The question here is which biaxial strain in the (0001) plane brings the mean nearest-neighbour distance of TiMnO3 (R3c) to 1.951 Å, within 0.001 Å. I ran rigid-ion Morse in LAMMPS to find it. The available runs cover -2.25, -1.5, -0.75 and 0 % and nothing in between.

I start at 0 % and get 1.974 Å. At this point the value was too high, and it is known that stretching a crystal usually moves its atoms apart. Following that, I tried −0.75 %, which gave 1.966 Å. A linear estimate gives about −2.16 %. The nearest available setting is −2.25 %, and there the value is 1.951 Å. That is close enough, so no further runs were needed.